At which share of V replaced by Nb does the bulk modulus of V3Ni (Pm-3n) reach 212 GPa, within 1 GPa? I answer this question with calculations using PBEsol in the unnamed code. Calculations are available only at the following settings: 0, 16.7, 66.7, 83.3 and 100 %.

A first calculation at 100 % yields 198 GPa. I began at one end of the range of settings, and the result there was too low. All remaining candidates lie on the opposite side, so the second run uses 83.3 %. It gives 199 GPa. That step was in the right direction but too short. The next run, further on at 16.7 %, gives 212 GPa. The result falls within the tolerance, and three runs were enough to reach it.

Every run mentioned above is listed in the next table, in the sequence in which I carried them out.

| share replaced (%) | bulk modulus (GPa) |
|---|---|
| 100 | 198 |
| 83.3 | 199 |
| 16.7 | 212 |